**A search of point defects in crystals that contain oxygen for a given change in volume per atom**

This experiment searches 13 point defects in crystals that contain oxygen for a change in volume per atom of 4.83 %, allowing 0.30 % either way. Each candidate is calculated separately with HSE06, using the unnamed plane-wave code.

For each candidate, the table lists the distance to the site's neighbours obtained in earlier calculations.

\begin{tabular}{lrrr}
\hline
candidate & crystal structure & defect & mean distance to neighbours (Å) \\
\hline
ZnAlNO & Pca2\_1 & As-doped, cell of 32 atoms & 2.29 \\
CrIn2TeO8 & Cmmm & N-doped, cell of 24 atoms & 1.65 \\
Ta2O5 & C2/c & Na-doped, cell of 28 atoms & 2.25 \\
InGaZnO4 & R3m & Co-doped, cell of 28 atoms & 1.98 \\
MoBi6O12 & R-3 & 4.17\% S & 2.63 \\
SrSc2O4 & Cmcm & K-doped, cell of 42 atoms & 2.60 \\
Al4Bi2O9 & Pbam & Sb-doped, cell of 30 atoms & 2.10 \\
Mg2SiO4 & P-3m1 & Bi-doped, cell of 42 atoms & 2.08 \\
MgCu2O3 & Pmmn & N-doped, cell of 48 atoms & 1.98 \\
Sr3Al2O6 & I4/mmm & S-doped, cell of 44 atoms & 2.22 \\
LaVO4 & P2\_1/c & Ta-doped, cell of 24 atoms & 1.86 \\
MnFe2O4 & spinel & Pt-doped, cell of 28 atoms & 2.01 \\
Ga4GeO8 & C2/m & Pb-doped, cell of 26 atoms & 2.25 \\
\hline
\end{tabular}

For point defects in crystals that contain oxygen, earlier results suggest that the distance to the site's neighbours and the change in volume per atom mostly rise together. Candidates with a larger distance to the site's neighbours are therefore expected to have a larger change in volume per atom.

The first run is for N-doped MgCu2O3 and gives 0.30 %. The value is too low. We move to a larger distance to the site's neighbours and take As-doped ZnAlNO (2.29 Å), which gives 5.21 %. The value is too high, so the search turns to a smaller distance to the site's neighbours: Na-doped Ta2O5, at 2.25 Å, gives 4.63 %. This crystal is the one that was looked for, so the search ends here.